Finding the pressure that gives InTe (rock salt) a chosen mean nearest-neighbour distance

The task is to find the pressure that brings the mean nearest-neighbour distance of InTe (rock salt) to 3.108 Å, within 0.005 Å. Each run is a PET-OMat-S calculation in UPET. Only the settings 0, 0.5, 1 and 2 GPa are open to us.

We begin at 0 GPa. The result is 3.146 Å. So far the value is too high. We know that pressure usually brings the atoms closer together. The search therefore moves to 1 GPa. The result is 3.125 Å. A linear estimate from the last two runs points to about 1.81 GPa. The closest setting we can use is 2 GPa. The result there is 3.099 Å. No available setting meets the target of 3.108 Å. The neighbours 1 GPa and 2 GPa bracket it. Both results miss by more than the tolerance. The nearer one is 2 GPa, at 3.099 Å. Between the two, a straight line crosses the target near 1.65 GPa.